Among 15 crystals that contain zirconium, we look for a mean nearest-neighbour distance of 2.503 Å, within 0.030 Å. Calculations with PET-MAD-S 1.6 in UPET test the candidates one after another.

Known beforehand is the mean atomic mass of each candidate:

| candidate | structure | mean atomic mass (u) |
|---|---|---|
| ZrTi3Si8 | Cm | 38.29 |
| ZrHf3SiCN2 | Pm | 86.85 |
| ZrHf2NbN4 | P-6m2 | 74.64 |
| ZrPt3Si3Ge | Pm | 104.17 |
| Zr2Zn | I4/mmm | 82.61 |
| ZrSe2 | P2_1/c | 83.06 |
| ZrSi | P6_3/mmc | 59.65 |
| Zr4GeP7 | Pm | 54.53 |
| Zr5HfCN5 | Cm | 59.72 |
| ZrZn2 | cubic Laves | 73.99 |
| Zr3Ge3N8 | C2 | 43.12 |
| ZrSn2N4 | Pm | 54.95 |
| ZrHf2TiO8 | P2 | 52.01 |
| ZrTiSn2O6 | P4mm | 47.25 |
| ZrRu3N4 | C2/m | 56.31 |

A rule from earlier results applies to crystals that contain zirconium. Those with a higher mean atomic mass mostly have a larger mean nearest-neighbour distance. So the mean atomic mass guides the choice. The search begins with ZrHf2NbN4. It gives 2.237 Å. That is too low. So a crystal with a higher mean atomic mass comes next: ZrHf3SiCN2, whose mean atomic mass is 86.85 u. It gives 2.337 Å. Below target, so the search turns to a higher mean atomic mass. ZrPt3Si3Ge has 104.17 u and gives 2.490 Å. The search ends with ZrPt3Si3Ge. Its value of 2.490 Å lies within the tolerance. Total: three runs.